**Picking out one of the crystals of space group Pm-3m by its entropy at 298 K**

Using PBEsol in Quantum ESPRESSO, we calculate the entropy at 298 K of 11 crystals of space group Pm-3m one at a time until one reaches 11.4 J/(K·mol of atoms), within 1.0 J/(K·mol of atoms). The next table collects the volume per atom for each candidate, as found in earlier calculations.

| candidate | volume per atom (Å³) |
|---|---|
| CsK3Cl4 | 33.6 |
| Rb3KBr4 | 38.8 |
| BaB6 | 10.9 |
| Sc3InB | 19.9 |
| Ti3AlC | 14.2 |
| K4ICl3 | 33.9 |
| SrPb3Te4 | 34.1 |
| Zr3HfN4 | 11.7 |
| Y4Se3S | 22.4 |
| InNi3N | 11.1 |
| K8SeS3 | 33.5 |

Among crystals of space group Pm-3m, a larger volume per atom mostly goes with a higher entropy at 298 K, according to earlier results. This guides our next pick. The first candidate is K8SeS3. It gives 40.4 J/(K·mol of atoms). Since the value lies above the target, we move to a smaller volume per atom and take BaB6, at 10.9 Å³. It yields 11.4 J/(K·mol of atoms). So this is the crystal we want. The search takes two runs in total.